Nb3Ir (Pm-3n): determination of the biaxial strain in the (001) plane required for a specified mean nearest-neighbour distance

At what biaxial strain in the (001) plane does Nb3Ir (Pm-3n) have a mean nearest-neighbour distance of 2.6150 Å, within 0.0030 Å? This is determined by calculation, using PET-OMAD-S in UPET 0.3.1. For this study, calculations are possible at -2.4, -1.2, 0, +1.2 and +2.4 % and at no other setting.

Starting at 0 %, the value obtained is 2.6325 Å. Because stretching a crystal usually moves its atoms apart, a value that is too high points towards -2.4 %. That setting is run next and yields 2.5944 Å. The last two runs, joined by a straight line, point to about -1.1 %. The run at -1.2 %, the nearest available, gives 2.6134 Å. This is within tolerance of the target, so the search ends after three runs.